At which strain along [001] under uniaxial stress does the volume per atom of ZrTaCN (P4/mmm) reach 11.867 Å³, within 0.008 Å³? SevenNet-l3i5 calculations in SevenNet 0.13.0 answer this. No setting other than -0.8, 0, +0.8 and +1.6 % can be run.

Starting at 0 %, the value is 11.757 Å³. It is known that stretching a crystal usually gives it more volume. The value so far is too low, so the search continues with +0.8 %, which yields 11.812 Å³. A straight line through the last two runs reaches the target at about +1.60 %. The nearest available setting, +1.6 %, gives 11.868 Å³. That result meets the target of 11.867 Å³ within the tolerance. The search stops after three runs.